At what share of Sr replaced by Ca does the mean nearest-neighbour distance of SrO (rock salt) reach 2.5227 Å, to within 0.0090 Å? Calculations with PET-OMat-S in UPET 0.3.1 answer the question. The choice is limited, as the calculations can be carried out only at 0, 25, 50, 75 and 100 %.

A first calculation at 75 % comes out at 2.4733 Å. The value falls short of the target. With only one point, the direction is not yet clear, so we try 25 % next, which yields 2.5629 Å. If the last two results are joined by a straight line, the target lies at about 47 %. The nearest setting available, 50 %, gives 2.5181 Å. This falls within the tolerance of the target, and the search ends after three runs.